The search concerned CaSi2 (R-3m): at which share of Si replaced by Ge would its lattice parameter c be 15.824 Å, within 0.006 Å? It was carried out with r2SCAN in VASP. No settings other than 0, 37.5, 50, 87.5 and 100 % could be used for the runs.

Starting at 100 %, the calculation gave 15.735 Å. The opening run sat at the limit of the available settings and fell short of the target. With every remaining setting lying on one side, 87.5 % followed and gave 15.752 Å. By a linear estimate through the last two points, the target lay at about 35 %. At 37.5 %, the nearest setting that could be used, the result was 15.812 Å. Moving further in the same direction, to 0 %, gave 15.842 Å, since the last step had not gone far enough. The results for 0 % and 37.5 %, two neighbouring settings, bracketed the target of 15.824 Å without either lying within the tolerance, so no setting was found. The closest result, 15.812 Å, came from 37.5 %. A linear estimate put the crossing at about 22 %.